### LaYO3 (P3m1): the pressure that gives the wanted maximum zone-centre phonon frequency without LO shift

The aim is a maximum zone-centre phonon frequency without LO shift of 503.70 cm⁻¹ for LaYO3 (P3m1), within 1.00 cm⁻¹. The pressure required is searched for with PBEsol in VASP. Calculations are available for 0, 2.5, 5, 7.5 and 10 GPa only.

The first calculation, at 2.5 GPa, results in 500.00 cm⁻¹. The value falls short of the target, but the direction of change cannot be told from a single run. A further run at 7.5 GPa gives 514.16 cm⁻¹. As the target falls between the values obtained at 2.5 GPa and 7.5 GPa, 5 GPa is chosen next, lying between them. The result is 507.04 cm⁻¹. No setting meets the target. The neighbouring settings 2.5 GPa and 5 GPa give results on either side of 503.70 cm⁻¹, but neither lies within the tolerance. The closer of the two is 5 GPa, with 507.04 cm⁻¹. Linear interpolation between them reaches the target at about 3.8 GPa.